In this search, the setting that changes is the pressure, and the goal is a mean nearest-neighbour distance of 2.4218 Å for Al3As2P (Imm2), within 0.0030 Å. All runs use PBE in GPAW. Only the following settings can be computed: 0, 1.5, 3 and 6 GPa.

A first calculation at 1.5 GPa yields 2.4056 Å.

With the current result too low, physics offers a clear hint: pressure usually brings the atoms closer together. Following that hint, the search moves to 0 GPa, which gives 2.4213 Å. The value now falls within the accepted range around the target, so the search is complete after two runs.